Finding the strain along [0001] under uniaxial stress at which AlN (P6_3/mmc) reaches a target transverse strain

For AlN (P6_3/mmc), which strain along [0001] under uniaxial stress brings the transverse strain to -0.479 %? We accept a result within 0.050 %. Calculations are done with MACE-MPA-0+D3(BJ), using MACE. The setting is limited to a fixed set. It can take -2.4, -1.2, +1.2 and +2.4 %, and nothing in between.

The search begins at +1.2 %, where the value is -0.261 %. The current result is too high. We know that a crystal that is stretched in one direction usually shrinks across it. So we move to +2.4 %. The result there is -0.501 %. The tolerance is met, and no further run is needed. Between the runs, an interpolation puts exactly -0.479 % at about +2.29 %.